The question is which of 12 crystals that contain molybdenum has a transverse speed of sound within 0.080 km/s of 2.787 km/s. PET-OMAD-S calculations in UPET 0.3.1 are done for one candidate at a time.

Values of the mean nearest-neighbour distance from earlier calculations are available for the candidates and are summarised below.

```
candidate          mean nearest-neighbour distance (Å)
TiMoN2 (P4/mmm)                                 2.1227
ZrNb2Mo3N6 (P3m1)                               2.1840
V2MoB6 (R-3m)                                   1.9146
Ta2NbMoP4 (Pmm2)                                2.4855
TaWMo3 (Cm)                                     2.7153
WMo2O9 (Cmmm)                                   1.8986
TaRuWMo (F-43m)                                 2.7166
Nb2PtIrMo4 (Pm)                                 2.5615
WMo2 (I4/mmm)                                   2.7174
PtWMo2 (P4/mmm)                                 2.7710
Ta2MoN3 (P-6m2)                                 2.1948
Ti2PtMoSi4 (Pm)                                 2.4451
```

Earlier results for crystals that contain molybdenum show that those with a larger mean nearest-neighbour distance mostly have a lower transverse speed of sound. This was used to guide the choice. For the first candidate, Nb2PtIrMo4, the result is 2.671 km/s. The value is under the target. Next is Ti2PtMoSi4, whose mean nearest-neighbour distance is smaller, at 2.4451 Å. The result is 2.767 km/s. The result matches the target of 2.787 km/s, so this is the crystal sought. The search took two runs.